Target: a change in volume per atom of 5.216 %, within 0.200 %, among 11 cadmium-doped crystals. Each candidate is calculated in turn with r2SCAN in the unnamed code.

The table lists the distance to the site's neighbours of the candidates, taken from earlier calculations.

| candidate | crystal structure | defect | mean distance to neighbours (Å) |
|---|---|---|---|
| Ni4CuAuSn2 | R-3m | Cd-doped, cell of 32 atoms | 2.7938 |
| AlCo2Si2 | P-3m1 | Cd-doped, cell of 45 atoms | 2.4624 |
| GaPt5P | P4/mmm | Cd-doped, cell of 28 atoms | 2.8427 |
| Al4Bi2O9 | Pbam | Cd-doped, cell of 30 atoms | 2.1789 |
| ZnWO4 | P2/c | Cd-doped, cell of 24 atoms | 2.2361 |
| MnAl | P4/mmm | Cd-doped, cell of 32 atoms | 2.7394 |
| NaLiAg2Cl4 | Pmm2 | Cd-doped, cell of 32 atoms | 2.8771 |
| InAg6Sn | P4/mmm | Cd-doped, cell of 32 atoms | 2.9582 |
| BP | zinc blende | Cd-doped, cell of 54 atoms | 2.3020 |
| AlGa2SbAs2 | P3m1 | Cd-doped, cell of 24 atoms | 2.6403 |
| TiAl | P4/mmm | Cd-doped, cell of 32 atoms | 2.8886 |

In cadmium-doped crystals, earlier results link a larger distance to the site's neighbours mostly to a smaller change in volume per atom. This trend guides which candidate comes next.

The change in volume per atom of Cd-doped AlGa2SbAs2, the first candidate, comes out as 1.278 %. To raise the result, Cd-doped Al4Bi2O9 is chosen for its smaller distance to the site's neighbours of 2.1789 Å. It gives 5.155 %. The result is within tolerance, and the search ends with this crystal after two runs.